Finding the strain along [001] under uniaxial stress that gives MgZn5S6 (Cm) a chosen band gap

Calculations with PBE in VASP are used to find the strain along [001] under uniaxial stress at which the band gap of MgZn5S6 (Cm) comes to 2.10 eV, within 0.01 eV. Runs are possible at 0, +1, +2 and +3 %, and not at any setting in between.

A first run is made at 0 %. It gives 2.20 eV. The first run used a setting at one end of the available range, and its result was too high. Only settings on one side of it remain, so the next run uses +1 %, which gives 2.17 eV. A linear estimate from the last two results places the target near +3.3 %, so the next run is at +3 %, the closest setting. It gives 2.10 eV. This is close enough to the target to fall within the tolerance, and the search finishes with three runs.